### Finding the biaxial strain in the (11-20) plane that gives CuScO2 (R-3m) the desired mean nearest-neighbour distance

At which biaxial strain in the (11-20) plane does the mean nearest-neighbour distance of CuScO2 (R-3m) come to 1.927 Å, within 0.003 Å? The question was answered with PBEsol calculations carried out in VASP. Runs are available at 0, +1.5, +3 and +4.5 % and at no other settings, which means the setting in question can only be one of these.

Starting at 0 %, the calculation gives 1.890 Å.

It is known that stretching a crystal usually moves its atoms apart. With the current value too low, this pointed the search toward +3 %, and the run there gave 1.926 Å.

This satisfies the tolerance, and the search is complete.